### CoNi2Si6 (Immm): strain along [100] under uniaxial stress required for a given volume per atom

Question: at which strain along [100] under uniaxial stress does the volume per atom of CoNi2Si6 (Immm) reach 13.11 Å³, within 0.01 Å³? Answered by calculations with MACE-MPA-0 in MACE. Given: calculations can be carried out at -3, -1.5, 0, +1.5 and +3 % and at no intermediate or further setting.

Run 1 (0 %): 13.23 Å³.

It is known that stretching a crystal usually gives it more volume. With the value too high, the search moves to -3 %, which gives 13.11 Å³.

That meets the target of 13.11 Å³ within the tolerance, so no further run is needed.